**Search among crystals of three elements for a target effective electron mass**

This search looked among 10 crystals of three elements for one with an effective electron mass of 0.142 mₑ, within 0.020 mₑ. Candidates were calculated one after another using PBEsol+D3(BJ) in GPAW 26.7.0. Before these calculations, all structures were relaxed with PBE+D3(BJ).

For each candidate, the band gap from earlier calculations is given here.

| candidate | structure | band gap (eV) |
|---|---|---|
| In2SeS | P6_3mc | 0.47 |
| InB7N8 | Cmm2 | 2.60 |
| Li4I3Cl | P3m1 | 4.23 |
| CdHg3Cl8 | P-42m | 1.70 |
| Cd2HgCl6 | C2/m | 2.52 |
| Rb5PBr2 | P4/mmm | 0.43 |
| AlGa5N6 | P-6m2 | 1.35 |
| In3Se2S | Cm | 0.34 |
| MgGeBr6 | R3 | 1.32 |
| Bi2Te2S | R3m | 0.52 |

Candidates were chosen using a trend seen in earlier results for crystals of three elements, where a larger band gap mostly came with a larger effective electron mass. AlGa5N6 was taken as the first candidate. Its effective electron mass was 0.169 mₑ. To bring the value down, a smaller band gap was needed. Bi2Te2S, with a band gap of 0.52 eV, came next and gave 0.134 mₑ. The value was within the tolerance, so this crystal was taken as the result of the search.